### Pressure as a means of setting the lattice parameter a of Cd2Sn2SeS3 (Cm)

Calculations with PBEsol in GPAW are used to locate the pressure at which the lattice parameter a of Cd2Sn2SeS3 (Cm) reaches 12.9140 Å to within 0.0200 Å. Runs are limited to 0, 2, 4 and 6 GPa, and no intermediate settings are available.

A first calculation is made at 0 GPa and gives 13.0887 Å.

Physically, pressure usually shortens the lattice parameters. As the value so far is too high, the next run was made with 4 GPa, which yields 12.7479 Å.

A linear estimate from the last two results places the target near 2.1 GPa. We therefore run at 2 GPa, the closest available setting, and obtain 12.9014 Å.

This value, 12.9014 Å at 2 GPa, meets the target of 12.9140 Å, so three runs were sufficient.